Selecting among crystals that contain tin by Debye temperature

The aim is to find, among 12 crystals that contain tin, one whose Debye temperature equals 297.27 K within 6.00 K. Candidates are calculated one at a time with PET-OMat-S, using UPET. The table below gives the known mean atomic mass for every candidate.

<table>
<tr><th>candidate</th><th>structure</th><th>mean atomic mass (u)</th></tr>
<tr><td>CoNiSn8</td><td>C222</td><td>106.73</td></tr>
<tr><td>Sn3Se2S</td><td>Immm</td><td>91.02</td></tr>
<tr><td>Zn2SnS3</td><td>P-3m1</td><td>57.61</td></tr>
<tr><td>NiPdSn2</td><td>Pmc2_1</td><td>100.63</td></tr>
<tr><td>GeSnS2</td><td>P4/mmm</td><td>63.86</td></tr>
<tr><td>SiGeSn2</td><td>P3m1</td><td>84.53</td></tr>
<tr><td>CuAg2Sn</td><td>P3m1</td><td>99.50</td></tr>
<tr><td>Sn3Se2S</td><td>C2/m</td><td>91.02</td></tr>
<tr><td>Ge2Sn3</td><td>P4/mbm</td><td>100.28</td></tr>
<tr><td>Ge2SnPb</td><td>P-4m2</td><td>117.79</td></tr>
<tr><td>Sc2Sn2Se5</td><td>Cm</td><td>80.24</td></tr>
<tr><td>CsSnBr3</td><td>cubic perovskite</td><td>98.27</td></tr>
</table>

Among crystals that contain tin, a higher mean atomic mass mostly goes with a lower Debye temperature, according to earlier results. The search uses this trend.

Sn3Se2S (Immm) is calculated first and gives a Debye temperature of 222.91 K. To raise the result, we select GeSnS2, with a lower mean atomic mass of 63.86 u. Its value is 283.48 K. A straight line through the last two results puts the target at a mean atomic mass of about 57.68 u. Of the remaining candidates, Zn2SnS3 comes nearest (57.61 u), and it gives 296.07 K. It is the crystal that was looked for, and the search ends here.